The question is which pressure brings the minimum direct gap of ScTa2GaO8 (Imm2) to 2.436 eV within 0.005 eV. It is answered by runs with PBE in CP2K. The available settings are limited to 0, 2.5, 5, 7.5 and 10 GPa.

The first run is at 0 GPa and gives 2.330 eV.
The first run used a setting at one end of the range. Its value was too low. Only settings on one side remain. The next run uses 2.5 GPa. It gives 2.363 eV.
A linear estimate from the last two runs puts the target at about 8.0 GPa. The closest setting on offer is 7.5 GPa. It gives 2.421 eV.
The step helped but did not reach the target. A further step to 10 GPa gives 2.448 eV.
The settings 7.5 GPa and 10 GPa are neighbours. The target 2.436 eV lies between their results. Neither result is within the tolerance. The closest is 10 GPa, with 2.448 eV. A straight line between the two results reaches 2.436 eV at about 8.9 GPa.